For La2ScAlO6 (R-3), the strain along [0001] under uniaxial stress is sought at which the band gap equals 5.014 eV within a tolerance of 0.020 eV. The calculations are done with r2SCAN in VASP 6.6.1. All calculations use crystal structures that had previously been relaxed with PBEsol. Calculations can be carried out only at the following settings: -4.5, -3, -1.5 and 0 %.

A first run is made at -1.5 %. It gives 4.896 eV. The value is too low, and with only one run the direction is undetermined. The second run, at 0 %, gives 5.006 eV. This is within the tolerance, and the search ends here.